We sought which of 16 crystals with the zinc-blende structure has an elastic constant C12 of 133.86 GPa, within 5.00 GPa, calculating the elastic constant C12 one candidate at a time with r2SCAN in VASP 6.6.1.

For each candidate, the table below gives the mean nearest-neighbour distance obtained in earlier calculations.

```
candidate  mean nearest-neighbour distance (Å)
HgSe                                      2.68
SiC                                       1.89
BP                                        1.96
TiC                                       2.05
CdSe                                      2.66
InAs                                      2.65
AlSb                                      2.68
BAs                                       2.07
CdS                                       2.55
AlAs                                      2.46
AlN                                       1.89
ScN                                       2.12
GeSn                                      2.65
ZnSe                                      2.45
CuBr                                      2.45
GaN                                       1.95
```

Among crystals with the zinc-blende structure, a larger mean nearest-neighbour distance has mostly gone with a lower elastic constant C12 in earlier results, and the choice of candidates is guided by this.

For the first candidate, AlSb, the calculation gives 40.82 GPa.

Since the result falls short of the target, we moved to a smaller mean nearest-neighbour distance and calculated TiC (2.05 Å), obtaining 152.64 GPa.

A linear estimate from the last two results places the target near a mean nearest-neighbour distance of 2.16 Å. The closest remaining candidate is ScN, with 2.12 Å. It gives 131.85 GPa.

This matches the target of 133.86 GPa within the tolerance, so this crystal is the one in question.